The question is at which strain along [010] under uniaxial stress the density of WSiGe (Amm2) reaches 10.887 g/cm³, within 0.008 g/cm³. We answer it with SevenNet-l3i5 calculations in SevenNet 0.13.0. Keep in mind that the calculations are available at -1, 0, +1 and +2 % and at no other settings.

The first run, at -1 %, gives 10.940 g/cm³.

The current value is too high, and stretching a crystal usually lowers its density. This points to 0 % as the next setting. The run gives 10.890 g/cm³.

This is acceptably close to the target of 10.887 g/cm³, so the search is complete.